## Matching a wanted longitudinal speed of sound within crystals that contain vanadium

Among 8 crystals that contain vanadium, we look for one whose longitudinal speed of sound equals 7.7 km/s, within 0.1 km/s, calculating one candidate after another with PET-OMat-S in UPET. Earlier calculations give the volume per atom of each candidate, as listed below.

```
candidate         structure  volume per atom (Å³)
Nb3V3Ru2                R3m                 15.30
YV3Mn3Ge6              P6mm                 15.04
TiNb2VO8               C2/m                 11.59
Ca2VPtO6               C2/m                 11.46
Nb4VC2N3                 Cm                 10.84
Ti3VSi8                Amm2                 14.05
VAlO3      cubic perovskite                  9.65
Ti2VWO8                C2/m                 11.11
```

For crystals that contain vanadium, earlier results indicate that the volume per atom and the longitudinal speed of sound mostly move in opposite directions. The search therefore picks candidates by their volume per atom.

1. For the first candidate, Nb3V3Ru2, the calculation yields a longitudinal speed of sound of 6.0 km/s.
2. The result lies below the target. We move to a smaller volume per atom and take Ca2VPtO6 (11.46 Å³), which yields 6.4 km/s.
3. Too low, so we turn to VAlO3, whose volume per atom of 9.65 Å³ is smaller. It gives 8.5 km/s.
4. Joining the last two results by a straight line gives a volume per atom of roughly 10.34 Å³. We take Nb4VC2N3 (10.84 Å³), the nearest candidate left, and obtain 7.7 km/s.

This meets the target of 7.7 km/s, and the search stops after four runs.